Finding the share of Ba replaced by Ca at which Ba3PbO (Pm-3m) reaches a set mean nearest-neighbour distance

Question: which share of Ba replaced by Ca gives Ba3PbO (Pm-3m) a mean nearest-neighbour distance of 2.96 Å, within 0.02 Å? It is answered by runs with PBEsol in VASP. The setting must be one of 0, 33.3, 66.7 and 100 %, as no other runs are possible.

Run one is made at 66.7 % and gives 2.72 Å.

Too low so far. A second run at 0 %, needed to see the direction, gives 2.95 Å.

That result is close enough to the target of 2.96 Å, and the search stops after two runs.